The task is to find, among 16 crystals of space group P2_1/c, a crystal whose shear modulus is 90 GPa within 2 GPa. The calculations use PBEsol in VASP. They are done one candidate at a time. Earlier calculations give the formation energy of each candidate. The table lists these values.

| candidate | formation energy (eV/atom) |
|---|---|
| LiLa2TaO6 | -3.229 |
| PdPtSe2S2 | -0.294 |
| RbTlBr4 | -1.033 |
| PdPtTe4 | -0.312 |
| BaLa2ZrO6 | -3.247 |
| SrMgO4 | -1.856 |
| CdP4 | -0.075 |
| Ag2Te | -0.037 |
| MgAs4 | -0.192 |
| CaMgO4 | -1.906 |
| AuP2 | -0.056 |
| ZrO2 | -3.570 |
| IrCS4 | 0.054 |
| LiCdN | 0.006 |
| BaZrAl2O6 | -3.118 |
| LiZnN | -0.287 |

For crystals of space group P2_1/c, formation energy and shear modulus tend to move in opposite directions. A higher formation energy mostly means a lower shear modulus. This trend steers the search.

1. First candidate: MgAs4, with a shear modulus of 27 GPa.
2. We are below the target. We pick a crystal with a lower formation energy. That is ZrO2, with -3.570 eV/atom, and it gives 91 GPa.

That crystal meets the target of 90 GPa. The search ends after two runs.